### A crystal with a chosen minimum direct gap among crystals of space group P-4m2 that contain sulfur

Which of 9 crystals of space group P-4m2 that contain sulfur has a minimum direct gap of 1.508 eV, within 0.050 eV? Each candidate is calculated in turn. The calculations use PBEsol in GPAW. The structures used here come from an earlier relaxation with PBE.

The mean atomic mass needs no calculation here. The known values are listed below.

| candidate | mean atomic mass (u) |
|---|---|
| Zr2HfTiS8 | 55 |
| Pb2SeS | 131 |
| Mg2SeS | 40 |
| Be2TeS | 44 |
| Cd2TeS | 96 |
| Mg2TeS | 52 |
| ZrHf3S8 | 74 |
| Zn2SeS | 60 |
| Zn2TeS | 73 |

The candidates are crystals of space group P-4m2 that contain sulfur. For such crystals of space group P-4m2 that contain sulfur, earlier results link a higher mean atomic mass with a smaller minimum direct gap in most cases. The choice relies on this link.

The first candidate is Zr2HfTiS8. Its minimum direct gap comes out at 0.299 eV. Too low. The next pick is Mg2SeS, whose mean atomic mass is lower, at 40 u. The result is 2.613 eV. Linear estimate: the target lies at a mean atomic mass of about 47 u. Among those left, Be2TeS is closest, with 44 u. It gives 1.520 eV. That is the crystal looked for. No further candidates are needed.